Calculations in FLEUR with revPBE give the band gap of one candidate at a time. The search covers 11 crystals of space group P3m1. The target is 0.61 eV, within 0.04 eV. Before these calculations, the crystal structures had been relaxed with another method, PBEsol. Each candidate comes with a known mean atomic mass:

| candidate | mean atomic mass (u) |
|---|---|
| ZnSnN2 | 53 |
| SrAlSiH | 36 |
| SrGaSiH | 47 |
| NiCuPt | 106 |
| ZnGeN2 | 42 |
| HfNbSi | 100 |
| Al2Ga3InN6 | 38 |
| Al2InAsP2 | 51 |
| CuPtIr | 150 |
| ZnSiN2 | 30 |
| HfMoSi | 101 |

Among crystals of space group P3m1, a higher mean atomic mass mostly goes with a smaller band gap. Earlier results show this. We use it to pick the next candidate. Candidate one is HfMoSi. Its calculated band gap is 0.00 eV. Too low. We move to a lower mean atomic mass and pick ZnSnN2 (53 u). The result is 0.00 eV. That is too low. So a crystal with a lower mean atomic mass comes next: SrAlSiH, whose mean atomic mass is 36 u. It gives 0.55 eV. This falls short. A lower mean atomic mass should help, so ZnSiN2 is tried. Its mean atomic mass is 30 u, its result 0.80 eV. The search ends here without a match. From the results so far and the rule behind the search, the wanted crystal should have a mean atomic mass between 30 u and 36 u. None of the untried candidates falls in that range. The closest result came from SrAlSiH, at 0.55 eV.